Problem: find the biaxial strain in the (001) plane for which the calculated maximum zone-centre phonon frequency without LO shift of TaIr3 (Cu3Au type) lies within 0.40 cm⁻¹ of 170.52 cm⁻¹. Method: PBEsol, in VASP 6.6.1. Only the following settings are available for runs: 0, +0.75, +1.5 and +2.25 %.

At 0 %, the starting point, the result is 178.76 cm⁻¹. The result at the extreme setting exceeds the target, which leaves settings on a single side. Of these, +0.75 % is the next to run, and it returns 176.32 cm⁻¹.

From a straight line through the last two points we estimate +2.53 %. The closest setting available is +2.25 %, giving 170.54 cm⁻¹. We have reached the target of 170.52 cm⁻¹ within the tolerance, which ends the search.